We are given 10 crystals of space group P-6m2 and wish to find one whose effective electron mass lies within 0.02 mₑ of 0.08 mₑ. The effective electron mass is computed for a single candidate at a time, with rev-vdW-DF2 in CP2K 2026.2. For each candidate the minimum direct gap has been calculated before, and the values are listed in the table.

```
candidate  minimum direct gap (eV)
SiSnC2                         0.6
Ga2PCl                         0.7
WMoS4                          1.5
BaLiBi                         0.3
Ca3Te2Se                       2.5
BaLiSb                         0.6
Ba3Te2Se                       2.0
Al2SeS                         2.1
Ga2SeS                         0.8
BN                             4.4
```

We are guided by earlier results for crystals of space group P-6m2: within this group, a larger minimum direct gap mostly goes with a larger effective electron mass. Starting with Ca3Te2Se, the calculation gives 0.45 mₑ. Too high, so a smaller minimum direct gap is wanted. We take Ga2SeS (0.8 eV), which yields 0.14 mₑ. That is too high, so we turn to a crystal with a smaller minimum direct gap: SiSnC2, whose minimum direct gap is 0.6 eV. It gives 0.31 mₑ. With SiSnC2 the value has moved the wrong way, which shows that the minimum direct gap is not the only factor. We carry on with the search. Since the value is too high, we choose BaLiBi, with a smaller minimum direct gap of 0.3 eV, and obtain 0.07 mₑ. This is the crystal we were looking for, so the search ends here.